Calculations with PBEsol in VASP 6.6.1 are used to search 9 crystals of space group I-4 for one with an effective electron mass of 0.087 mₑ, within 0.020 mₑ. Only one candidate is calculated at a time.

The minimum direct gap of each candidate is known from earlier calculations and is listed in the table below.

| candidate | minimum direct gap (eV) |
|---|---|
| Ga4InN5 | 1.15 |
| ScAl2InN4 | 2.78 |
| AlGaAg2Se4 | 0.65 |
| YScGa2N4 | 2.69 |
| AlGaAg2S4 | 1.39 |
| Mg2SiSnAs4 | 1.02 |
| AlGa4N5 | 2.18 |
| K2BaGeO4 | 2.98 |
| BaCaTiSnO6 | 2.94 |

Earlier results for crystals of space group I-4 show a tendency for a larger minimum direct gap to go with a larger effective electron mass, and this tendency guides the search.

1. A first calculation is made for AlGaAg2S4, giving 0.178 mₑ.
2. The value lies above the target. A candidate with a smaller minimum direct gap is therefore needed, and Mg2SiSnAs4, with 1.02 eV, is calculated, giving 0.095 mₑ.

This result is within the tolerance of the target, so the search among the crystals is complete.